**Finding the pressure that gives LaAgSb2 (P4/nmm) a chosen Grüneisen parameter**

For LaAgSb2 (P4/nmm), I searched for the pressure that gives a Grüneisen parameter of 1.53 within 0.01, using calculations with PBEsol in VASP 6.6.1. My calculations are limited to the settings 0, 2, 4 and 8 GPa.

I started at 0 GPa and got 1.77. The starting setting was already at the limit of the range, and the value was too high, so only one direction was left to search. The run with 4 GPa gave 1.63.

From a linear estimate based on the last two runs, the target should be at about 6.9 GPa. I ran the closest available setting, 8 GPa, and got 1.53. Since this lies within the tolerance, I took it as the final result and stopped.